### TiTa5C6 (C2/m): locating the biaxial strain in the (001) plane that yields a chosen volume per atom

This entry records a search for the biaxial strain in the (001) plane at which TiTa5C6 (C2/m) has a volume per atom of 11.24 Å³, to within 0.04 Å³. All runs use PBEsol in VASP. It should be recorded that runs were possible at -3, -1.5, 0, +1.5 and +3 % and at no other settings.

The series began at 0 %, with a result of 10.81 Å³.

It is known that stretching a crystal usually gives it more volume. As the present value is too low, the search moved to +3 %, which gave 11.24 Å³. This result falls within the accepted tolerance around the target of 11.24 Å³. No further setting was tested.